Among 10 crystals of space group P-6m2, we look for one whose maximum atomic spin moment comes to 2.237 μB within 0.090 μB, calculating the maximum atomic spin moment with PBEsol in SIESTA for one candidate after another.

Earlier calculations provide the density of states near the Fermi level for every candidate, as collected below.

```json
[
  {"candidate": "GaIn2FeTe6", "DOS within 0.2 eV of the Fermi level (states/eV per atom)": 0.6},
  {"candidate": "Cr2SbTe", "DOS within 0.2 eV of the Fermi level (states/eV per atom)": 0.5},
  {"candidate": "Fe2CoNi", "DOS within 0.2 eV of the Fermi level (states/eV per atom)": 1.4},
  {"candidate": "Fe2TeSe", "DOS within 0.2 eV of the Fermi level (states/eV per atom)": 1.0},
  {"candidate": "MnIn2FeO6", "DOS within 0.2 eV of the Fermi level (states/eV per atom)": 0.1},
  {"candidate": "Mn4HgPb", "DOS within 0.2 eV of the Fermi level (states/eV per atom)": 0.9},
  {"candidate": "Cs2TiPCl", "DOS within 0.2 eV of the Fermi level (states/eV per atom)": 0.6},
  {"candidate": "Y2MnCrO6", "DOS within 0.2 eV of the Fermi level (states/eV per atom)": 0.2},
  {"candidate": "NbCrN2", "DOS within 0.2 eV of the Fermi level (states/eV per atom)": 0.7},
  {"candidate": "InCo3NiCu3", "DOS within 0.2 eV of the Fermi level (states/eV per atom)": 1.0}
]
```

Earlier results for crystals of space group P-6m2 show that those with a higher density of states near the Fermi level mostly have a smaller maximum atomic spin moment. This guides the choice among the candidates.

We begin with InCo3NiCu3, for which the calculation gives 1.432 μB. To raise the result, a crystal with a lower density of states near the Fermi level is chosen, namely NbCrN2 at 0.7 states/eV per atom, and it yields 0.347 μB. With NbCrN2 the result moves away from the target rather than towards it. The density of states near the Fermi level is thus not all that matters, though it still guides the further search. As the last result is too low, we move to Y2MnCrO6, whose density of states near the Fermi level is lower at 0.2 states/eV per atom, and obtain 3.628 μB. On a linear estimate from the last two results, the target corresponds to a density of states near the Fermi level of roughly 0.4 states/eV per atom. The closest remaining candidate is Cr2SbTe, at 0.5 states/eV per atom, which yields 3.030 μB. This is too high, so a crystal with a higher density of states near the Fermi level comes next: GaIn2FeTe6, whose density of states near the Fermi level is 0.6 states/eV per atom. It gives 2.264 μB. The value lies within the tolerance, so this is the crystal the search was meant to find.